**The biaxial strain in the (0001) plane at which BN (P-6m2) reaches a target minimum direct gap**

Which biaxial strain in the (0001) plane gives BN (P-6m2) a minimum direct gap of 5.749 eV, within 0.030 eV? We address this with G0W0@PBE calculations in VASP. Structural relaxation preceded these calculations and used rev-vdW-DF2. Calculations are available only at -3, -1.5, 0, +1.5 and +3 %.

At 0 %, the first calculation yields 6.108 eV. This value is too high. One run does not show the direction, so we try -3 %. It gives 6.440 eV. Fitting a straight line to the last two points gives roughly +3.2 %. The nearest setting we can use is +3 %. It returns 5.750 eV. With this result inside the tolerance, the search stops.

The table below gives every run in chronological order.

```
strain (%)  minimum direct gap (eV)
0                             6.108
-3                            6.440
3                             5.750
```